Finding the pressure at which GeO2 (rutile) reaches a wanted volume per atom

At which pressure does the volume per atom of GeO2 (rutile) reach 9.17 Å³, within 0.02 Å³? We answer this with rigid-ion Morse calculations in LAMMPS. Runs can be performed at 0, 2.5, 5, 7.5 and 10 GPa, but not at any intermediate setting.

The first calculation, at 0 GPa, yields 9.40 Å³. So far the value is too high. We know that pressure lowers the volume per atom, so the search continues with 5 GPa and obtains 9.24 Å³. A straight line through the last two runs reaches the target at about 7.2 GPa. The nearest available setting, 7.5 GPa, gives 9.17 Å³. The result falls within the tolerance, and no further runs are needed.